Which of 8 crystals of space group R-3m had an elastic constant C12 of 145.3 GPa, within 3.0 GPa? To find out, we calculated the elastic constant C12 of one candidate at a time, using PET-OMat-S+D3(BJ) in UPET. For each candidate, the volume per atom was available from earlier calculations, and we gathered these values into the table below.

```
candidate,volume per atom (Å³)
TaVO4,9.943
InP,25.700
GaP,20.324
BP,11.459
HfGe5N8,10.648
AlP,20.782
Ge5SnN8,10.580
Sb2Te3,31.931
```

We used a trend seen in earlier results for crystals of space group R-3m: those with a larger volume per atom mostly had a lower elastic constant C12. This guided which candidate we picked.

The search started with Sb2Te3. The calculation gave 12.4 GPa. Since the value was too low, the next candidate needed a smaller volume per atom. We took TaVO4 (9.943 Å³), which gave 145.9 GPa. Since this matched the target of 145.3 GPa closely enough, we had found the crystal we wanted.